## Tuning the strain normal to the plane of TiTa5C6 (C2/m) through the biaxial strain in the (001) plane

Here is our question. At which biaxial strain in the (001) plane does the strain normal to the plane of TiTa5C6 (C2/m) reach 2.17 %, within 0.20 %? We answer it with PBEsol calculations in VASP. Only the following settings can be chosen for a run: -3, -1.5, +1.5 and +3 %.

Our starting point is -1.5 %. There the calculation gives 1.07 %. The current value is too low. Here the physics helps, since a crystal that is stretched in a plane usually gets thinner across it. The next setting is therefore -3 %. It gives 2.20 %. That is what we wanted. The target of 2.17 % is reached within the tolerance, and the search ends after two runs. If we interpolate between the runs, we can go one step further. Exactly 2.17 % would be reached near -2.96 %.